The question here is which of 9 crystals that contain cobalt has a bulk modulus of 148.4 GPa, within 6.0 GPa. The bulk modulus is calculated with LDA in the unnamed plane-wave code, one candidate at a time.

For each candidate, the formation energy from earlier calculations is as follows.

\begin{tabular}{lr}
\hline
candidate & formation energy (eV/atom) \\
\hline
MnCoRhGe (F-43m) & -0.2296 \\
Mn4FeCo3 (P4/mmm) & 0.1179 \\
Al2CoCu (Cmmm) & -0.3081 \\
Sc2CoSn (P4/mmm) & -0.5290 \\
CaCoNiSn2 (I-4m2) & -0.3193 \\
LaCo2Ge (R-3m) & -0.4324 \\
Mn4Co3Pt (P4/mmm) & 0.0970 \\
Ti2CoCu (P2\_1/m) & -0.1901 \\
CoNiPt4 (P4/mmm) & -0.0635 \\
\hline
\end{tabular}

The choice is guided by what earlier results show for crystals that contain cobalt: where the formation energy is higher, the bulk modulus is mostly higher as well. The search begins with CaCoNiSn2, and the result is 87.8 GPa. The value lies below the target. The next candidate, Ti2CoCu, has a higher formation energy of -0.1901 eV/atom and yields 151.8 GPa. The search therefore ends with this crystal.